Goal: find the strain along [0001] under uniaxial stress at which GeSn2Te3 (P-3m1) has a volume per atom of 31.035 Å³ within 0.006 Å³, using PBE calculations in VASP 6.6.1. Runs are possible only at -1, 0, +1 and +2 %.

First run: 0 %, giving 31.022 Å³. Next is +2 %, chosen because stretching a crystal usually gives it more volume and the value so far is too low. It gives 31.124 Å³. Results at 0 % and +2 % lie on either side of the target. At +1 %, between them, the value is 31.038 Å³. This falls within the tolerance, so the search for 31.035 Å³ ends with three runs.